**Finding the thickness of a film with (110) faces at which AgGaS2 (I-42d) reaches a target minimum direct gap**

To find the thickness of a film with (110) faces that gives AgGaS2 (I-42d) a minimum direct gap of 1.79 eV (within 0.01 eV), I ran a series of PBEsol calculations in Quantum ESPRESSO. Only the following settings can be run: 4, 6, 8 and 10 Å.

At 6 Å the result is 1.81 eV. The value is above the target. With only one point the direction is unknown, so I tried 10 Å next, which gives 1.69 eV. Going between 6 Å and 10 Å, where the target must lie, the run at 8 Å gives 1.79 eV. That falls within the tolerance around the target, which ends the search.